Calculations with PBEsol in the unnamed plane-wave code were made, one candidate at a time, to find which of 15 crystals of four elements had a formation energy of −2.9212 eV/atom within 0.1000 eV/atom.

Each candidate's volume per atom, known from previous calculations, is shown in the table below.

| candidate | structure | volume per atom (Å³) |
|---|---|---|
| Zr2NbVO8 | I-4 | 10.7 |
| Ca2TiSnO6 | Fm-3m | 12.2 |
| AlGa5In2As8 | I-4m2 | 24.0 |
| VWMoC | P3m1 | 12.8 |
| TiPtSiGe | Pmn2_1 | 15.7 |
| LiWBiO6 | Imma | 15.9 |
| Ga2CuAgSe4 | I-4 | 22.9 |
| Mn3Cu2PtSb3 | P3m1 | 18.4 |
| Y2GaInN4 | R3m | 12.6 |
| Mg2Pb2As3P | R3m | 28.2 |
| V2Pd3PtGe2 | Pm | 14.3 |
| HfTaNb2C2 | P3m1 | 14.2 |
| Mg2ZnGeO4 | P4mm | 11.2 |
| HfTiPb2O6 | P2_1/c | 12.9 |
| KScSn2O6 | P4/mmm | 12.8 |

The candidates were ordered using earlier results for crystals of four elements: in those, a larger volume per atom mostly meant a higher formation energy. The calculation for LiWBiO6, taken first, gave −1.5804 eV/atom. This was too high, so a crystal with a smaller volume per atom came next: Zr2NbVO8, whose volume per atom was 10.7 Å³. It gave −2.9744 eV/atom. That result was within the tolerance, and the search among the crystals ended with this one.